Calculations with PBEsol, run in the unnamed plane-wave code, are used here to find which of 12 crystals that contain gallium has a band gap of 3.185 eV, within a tolerance of 0.100 eV, testing one candidate at a time. Previous calculations have established the volume per atom of every candidate. These values are collected in the following table.

| candidate | volume per atom (Å³) |
|---|---|
| Cs2LiGaH4F2 (C2/m) | 15.84 |
| AlGa5N6 (P3m1) | 11.22 |
| Al5Ga3As4P4 (Cm) | 22.00 |
| Al2Ga2SnO8 (C2/m) | 11.21 |
| Cr4GaSe8 (F-43m) | 18.05 |
| Ga3InAs2N2 (P3m1) | 17.59 |
| AlGa4InAs2P4 (Cm) | 21.76 |
| GaInP2 (P4/mmm) | 18.55 |
| Ga2FeS4 (P-42m) | 20.12 |
| BaGa3Cu (I4mm) | 20.62 |
| Al4GaN5 (R-3m) | 8.50 |
| Ga2O3 (P6_3/mmc) | 10.26 |

Among crystals that contain gallium, a larger volume per atom has mostly gone together with a smaller band gap in earlier results, and the search makes use of this.

The first candidate is BaGa3Cu, whose band gap comes out at 0.000 eV. The last result lies below the target, which calls for a smaller volume per atom. The candidate Ga2O3, at 10.26 Å³, yields 2.088 eV. Since the value falls short, the search moves to Al4GaN5, whose volume per atom of 8.50 Å³ is smaller. It gives 3.188 eV. With this, the target of 3.185 eV is met within the tolerance, and the search among the crystals is over.